Among 9 crystals that contain aluminium, the aim is a band gap of 0.187 eV (tolerance 0.040 eV). Candidates are calculated one by one using LDA in FLEUR. Before the calculations, each crystal structure was relaxed with PBEsol.

Each candidate's mean atomic mass, known in advance, is given in the table.

```
candidate         mean atomic mass (u)
TiAlRhIr (P4mm)                  92.49
Al5SbAs4 (I-4m2)                 55.64
TaAl2 (P6_222)                   78.30
YAl3N4 (R-3m)                    28.23
ScAlIn4N6 (P3m1)                 51.27
Al3SbAs3P (Pm)                   57.31
Al2SbAs (P3m1)                   62.66
LiAlO2 (R-3m)                    16.48
TiAl2Mo (Pmmm)                   49.45
```

The choice of the next candidate follows a trend seen in earlier results for crystals that contain aluminium: a higher mean atomic mass mostly accompanies a smaller band gap. The search begins with ScAlIn4N6. Its calculated band gap is 0.721 eV. Too high: the next candidate needs a higher mean atomic mass. Al5SbAs4, at 55.64 u, yields 1.071 eV. Contrary to the expected trend, Al5SbAs4 moves the result away from the target. The mean atomic mass is clearly not the whole story. Since the value lies above the target, we choose Al2SbAs, a crystal with a higher mean atomic mass (62.66 u). It returns 0.207 eV. With the target of 0.187 eV met, this crystal is the one sought, found after three runs.